**Searching crystals of space group R3 that contain oxygen for a crystal with a chosen band gap**

Among 9 crystals of space group R3 that contain oxygen, the search looks for one whose band gap comes to 5.07 eV, give or take 0.10 eV, calculating candidates one by one with HSE06 in VASP. These calculations started from structures already relaxed with PBE. The table below lists the mean atomic mass of each candidate, which is already known.

```
candidate    mean atomic mass (u)
ZrMn2SnO6                   41.58
ZrHfCd2O6                   59.05
Ag6WSiO8                    61.70
KNiP3O9                     23.91
LaGaB2O6                    32.62
AlGa3In4O12                 44.37
GaIn3O6                     51.02
Lu4Al3GaO12                 52.13
MgZnGe2O6                   33.09
```

In earlier calculations on crystals of space group R3 that contain oxygen, a higher mean atomic mass has mostly been accompanied by a smaller band gap, which gives the search a sensible direction.

The calculation begins with Ag6WSiO8 and returns 2.04 eV. That is too low, so the next candidate should have a lower mean atomic mass: LaGaB2O6, with 32.62 u. It gives 5.36 eV. A straight line through the last two results puts the target at a mean atomic mass of about 35.16 u. Of the crystals left, MgZnGe2O6 comes closest with 33.09 u, and it gives 4.54 eV. After three runs, the search ends without a match. Judging by the results gathered so far and the rule that steered the search, the crystal we are looking for should have its mean atomic mass somewhere between 32.62 u and 33.09 u, yet none of the candidates still untried falls in that window. The nearest result came from LaGaB2O6, at 5.36 eV.